For YAl3 (Cu3Au type), the question is which share of Al replaced by In yields a shear modulus of 38.0 GPa within 2.0 GPa. Calculations with PET-MAD-S 1.6, carried out in UPET, provide the answer. It should be kept in mind that the calculations were restricted to 0, 16.7, 66.7, 83.3 and 100 %.

The search opens with a run at 83.3 %, which gives 31.9 GPa. This is too low, and a single run does not show which way to go, so a second run is made at 16.7 %. It gives 53.3 GPa. Fitting a straight line to the last two results gives an estimate of about 64 %. The nearest available choice is 66.7 %, where the calculation returns 38.2 GPa. With the result now inside the tolerance, the search ends. It required three runs in all.